Which of 8 crystals of space group P-43m has a band gap of 3.127 eV, within 0.100 eV? To find out, we calculate the band gap with AM05 in VASP, one candidate at a time. What we already know is the mean atomic mass of each crystal:

| candidate | mean atomic mass (u) |
|---|---|
| Mg3Pd3As4 | 69.19 |
| ScGa3N4 | 38.77 |
| ScAl3N4 | 22.74 |
| VCu3Se4 | 69.68 |
| BeCu3S4 | 40.99 |
| Ti4PdPt3Ge4 | 97.80 |
| ScB3N4 | 16.68 |
| Be4Te3O | 54.36 |

Among crystals of space group P-43m, a higher mean atomic mass has mostly gone together with a smaller band gap in earlier results. That helps decide which candidate to try.

1. First up is ScGa3N4, and its band gap is 2.444 eV.
2. Since the value falls short, we look for a lower mean atomic mass and choose ScAl3N4, with 22.74 u. Its result is 3.183 eV.

This crystal fits the target of 3.127 eV, and the search ends here.